Among 15 crystals that contain iron, we seek one whose Fermi velocity equals 3.3 ×10⁵ m/s within 0.1 ×10⁵ m/s. The Fermi velocity is computed with revPBE in SIESTA 5.4.2, for a single candidate per run. All structures come from a preceding relaxation carried out with PBEsol.

The table below lists the mean atomic mass of each candidate, which is already known.

```
candidate,mean atomic mass (u)
Fe2NiSi (F-43m),49.6
FePd3 (Cu3Au type),93.8
VFeRu2 (Heusler),77.2
MnFe3 (P4/mmm),55.6
Fe3Pt (Cu3Au type),90.7
FeCoNi (I4mm),57.8
FeRu2Pb (Heusler),116.3
FeCo (WC type),57.4
FeNi3 (I4/mmm),58.0
MnFeNiPt (Pmmm),91.1
Fe2CoPd (P4/mmm),69.3
FeNi (WC type),57.3
FeCoO2 (P4/mmm),36.7
Fe3Co (P4/mmm),56.6
FeRu2Sn (Heusler),94.2
```

Among crystals that contain iron, a higher mean atomic mass mostly goes with a higher Fermi velocity, as earlier results show. We use this to choose which candidate to calculate. Run 1: FeCoO2, which gives 1.3 ×10⁵ m/s. We are below the target and go to a higher mean atomic mass: the calculation for FeRu2Sn, with a mean atomic mass of 94.2 u, yields 3.8 ×10⁵ m/s. Joining the two latest results by a straight line, we expect the target near a mean atomic mass of 82.7 u. We take VFeRu2, whose mean atomic mass of 77.2 u is nearest, and obtain 3.1 ×10⁵ m/s. A straight line through the two latest points gives a mean atomic mass of about 82.1 u. The nearest candidate left is Fe3Pt (90.7 u), which gives 3.3 ×10⁵ m/s. This value matches the target of 3.3 ×10⁵ m/s, so the crystal is the one sought, and we stop here.